For Al3GaSb4 (P-43m), the question is which share of Sb replaced by As gives a volume per atom of 24.3 Å³, within 0.3 Å³. Calculations with PET-OMAD-S, run in UPET, are used to answer it. Keep in mind that runs exist only for 0, 25, 50, 75 and 100 %, so the answer must be one of these settings.

A first calculation at 25 % yields 27.4 Å³. Since the result is too high and a single run gives no direction, the next calculation is at 50 %. The result is 25.8 Å³. From the last two runs, a linear estimate places the target at roughly 73 %. The next run is at 75 %, the closest available setting, and yields 24.3 Å³. That result is close enough to the target of 24.3 Å³, and no further runs are needed.